We vary the strain along [001] under uniaxial stress for FeBiI (Pmn2_1). The goal is a density of states near the Fermi level of 0.787 states/eV per atom, within 0.006 states/eV per atom. The calculations use PBEsol in GPAW. Only a fixed set of settings is available. These are -2.25, -1.5, -0.75 and 0 %.

A first run at 0 % gives 0.717 states/eV per atom.

The first run was made at an extreme setting. Its result was too low. That leaves only the settings on one side. The next choice is -0.75 %, which gives 0.748 states/eV per atom.

By a straight line through the last two points, the target lies at about -1.69 %. We run at -1.5 %, the nearest setting. This gives 0.784 states/eV per atom.

The result agrees with 0.787 states/eV per atom within the tolerance. The search ends after three runs.

The next table collects the runs described so far. They are listed in the order they were made.

| strain (%) | DOS within 0.2 eV of the Fermi level (states/eV per atom) |
|---|---|
| 0 | 0.717 |
| -0.75 | 0.748 |
| -1.5 | 0.784 |